# Adjusting the pressure to give Cs2TiCu2Se4 (P4_2/mcm) a chosen minimum direct gap

The aim is a minimum direct gap of 2.48 eV for Cs2TiCu2Se4 (P4_2/mcm), within 0.01 eV, by changing the pressure. Each setting was calculated with r2SCANh, using VASP. Before these calculations, the structures were relaxed with PBEsol, which is a different method from the one used for the values here. Keep in mind that we can only run the calculations at 0, 0.5, 1, 1.5 and 2 GPa, so the answer has to be one of those settings.

The first run, at 2 GPa, gives 2.41 eV. Starting at an extreme setting has a useful consequence here: the value was too low, so every remaining candidate lies on the same side. The next run used 1 GPa and returned 2.45 eV. The value moved toward the target, though not far enough. Going further, to 0 GPa, gives 2.50 eV. If the value changed linearly, the target would be reached near 0.40 GPa. So the next run is at 0.5 GPa, the nearest setting available, giving 2.48 eV. That is close enough to 2.48 eV, so no further runs were needed.